Finding the biaxial strain in the (0001) plane that gives MnFeCo3Ni3 (R-3m) a target net spin moment per atom

We search for the biaxial strain in the (0001) plane that brings the net spin moment per atom of MnFeCo3Ni3 (R-3m) to 1.400 μB within 0.004 μB, using PBEsol in GPAW 26.7.0. Runs are available at -0.8, 0, +0.8 and +1.6 % and at no other setting.

The search begins at 0 %, which gives 1.370 μB. The result is too low. One point does not fix the direction, so we test +0.8 %, which yields 1.399 μB. That meets the target of 1.400 μB within the tolerance, and the search stops after two runs.